## Tuning the mean nearest-neighbour distance of Zn2SeS (P3m1) through the biaxial strain in the (0001) plane

I ask at which biaxial strain in the (0001) plane the mean nearest-neighbour distance of Zn2SeS (P3m1) reaches 2.3953 Å, within 0.0010 Å, and answer this with Stillinger-Weber calculations in LAMMPS 22 Jul 2025. The settings available to me were -1, 0, +1 and +2 %, and I have no results in between.

I begin at 0 %, where I find 2.3827 Å.

At this point my result was too low. It is known that stretching a crystal usually moves its atoms apart, so the next setting I chose was +2 %, and it yielded 2.3960 Å.

The result agrees with 2.3953 Å within the tolerance, which concluded the search. In total I made two runs.

By interpolation between the runs, a value of exactly 2.3953 Å corresponds to roughly +1.89 %.